# Crystals of space group P3m1 that contain carbon: selection by elastic constant C11

One of 11 crystals of space group P3m1 that contain carbon is to be found whose elastic constant C11 is 184.0 GPa, to within 20.0 GPa. PBEsol calculations in the unnamed plane-wave code treat one candidate at a time. From earlier calculations, the candidates have the following formation energies:

| candidate | formation energy (eV/atom) |
|---|---|
| NbWSi2C4 | 0.127 |
| NbAlCO | −0.881 |
| Si7SnC8 | −0.068 |
| Nb2Mo2CN3 | −0.777 |
| Ta2WCN2 | −0.906 |
| Si2Ge2SnC | 0.266 |
| Ta2Nb3MoC6 | −0.535 |
| ZrTa2SiC4 | 0.004 |
| V2WCN2 | −0.892 |
| Nb2WCN2 | −0.895 |
| Nb2V2CN3 | −0.944 |

Earlier results for crystals of space group P3m1 that contain carbon show that those with a higher formation energy mostly have a lower elastic constant C11. This guides the choice.

The first candidate is ZrTa2SiC4. Its elastic constant C11 comes out as 293.3 GPa. The value exceeds the target, so the choice moves to a higher formation energy. Si2Ge2SnC (0.266 eV/atom) gives 172.6 GPa. This matches the target of 184.0 GPa, so this crystal is the one sought. The search ends after two runs.